The question addressed here is the thickness of a film with (10-11) faces needed for the density of states near the Fermi level of CaSi2 (R-3m) to reach 0.420 states/eV per atom within 0.010 states/eV per atom. It is answered by revPBE calculations run in SIESTA 5.4.2. Calculations are available only at 9.7, 12.9, 16.1 and 19.4 Å.

The search starts at 9.7 Å, where the result is 0.568 states/eV per atom. A value that is too high at the extreme setting of the range leaves only one direction open. The search continued with 12.9 Å and obtained 0.426 states/eV per atom. The run at 12.9 Å gives 0.426 states/eV per atom, which meets the target of 0.420 states/eV per atom. The search took two runs.